## Determining the biaxial strain in the (001) plane that yields a target mean nearest-neighbour distance in CdCu2SnO4 (C2/m)

The aim is to determine the biaxial strain in the (001) plane at which the mean nearest-neighbour distance of CdCu2SnO4 (C2/m) reaches 1.948 Å to within 0.002 Å. The question is addressed through calculations with PBE+D3(BJ) in CP2K. Runs were possible at -2, -1, 0, +1 and +2 % only, and the discussion below is confined to these settings.

The search begins at 0 %, where the result is 1.940 Å.

At +2 %, the calculation gives 1.959 Å. This setting was selected because the preceding value was too low and because stretching a crystal usually moves its atoms apart.

From the last two runs, a linear estimate gives about +0.8 %. Of the available settings, +1 % lies closest, and it yields 1.949 Å.

The target is reached at +1 %, with a value of 1.949 Å, after three runs.